At which pressure does the lattice parameter a of MgZn5O6 (R3) reach 5.590 Å, within 0.004 Å? This section answers the question with SevenNet-l3i5+D3(BJ) calculations in SevenNet 0.13.0. Calculations are available only at 0, 2, 4 and 6 GPa.

At 0 GPa, the starting point, the value is 5.658 Å.

So far the value is too high. It is known that pressure usually shortens the lattice parameters. The next run accordingly used 2 GPa and obtained 5.632 Å.

A straight line through the previous two results crosses the target at about 5.2 GPa. Taking the nearest available setting, 6 GPa, yields 5.588 Å.

This satisfies the tolerance around the target 5.590 Å, and the search concludes after three runs.

For reference, the runs described above are listed below in the sequence in which they were made.

| pressure (GPa) | a (Å) |
|---|---|
| 0 | 5.658 |
| 2 | 5.632 |
| 6 | 5.588 |